The task is to find, among 14 crystals that contain magnesium, one with a formation energy of −2.283 eV/atom, to within 0.090 eV/atom. Each candidate needs its own PBE calculation in VASP 6.6.1.

Here is the known mean atomic mass of each candidate.

```
candidate,mean atomic mass (u)
Mg2ZnO3 (C2/m),27.0
MgZnCdO3 (Imm2),41.7
MgZnO2 (C2/m),30.4
Mg2GeSnO6 (Cc),33.6
MgZnCdHgSe4 (Aem2),89.8
LiMgF3 (Cmcm),17.6
Ba4Ca3Mg13Ni4 (P4/m),50.8
Mg2VIr5C2 (P4/mbm),108.5
MgCuSb (half-Heusler),69.9
Mg2TlHgPt2Si2 (P3m1),112.5
RbMgScN2 (P-4m2),36.5
MgCd4TeS4 (I-4m2),73.0
MgAl (Fd-3m),25.6
MgZnSe2 (P6_3mc),61.9
```

Earlier results for crystals that contain magnesium show that a higher mean atomic mass mostly goes with a higher formation energy. We use this to choose the next candidate.

The search begins with Mg2TlHgPt2Si2. The calculation yields a formation energy of −0.343 eV/atom. The result lies above the target. You move to a lower mean atomic mass and pick Ba4Ca3Mg13Ni4 (50.8 u), which yields −0.018 eV/atom. The rule of thumb fails for Ba4Ca3Mg13Ni4, whose result lies further from the target. Other factors besides the mean atomic mass matter, and the search continues. Since the value exceeds the target, LiMgF3 comes next, with a lower mean atomic mass of 17.6 u. It gives −3.234 eV/atom. From a linear estimate, the target sits at a mean atomic mass of about 27.4 u. Mg2ZnO3, with 27.0 u, is the nearest candidate left and gives −2.255 eV/atom. The value is close enough to −2.283 eV/atom, so this crystal is the answer.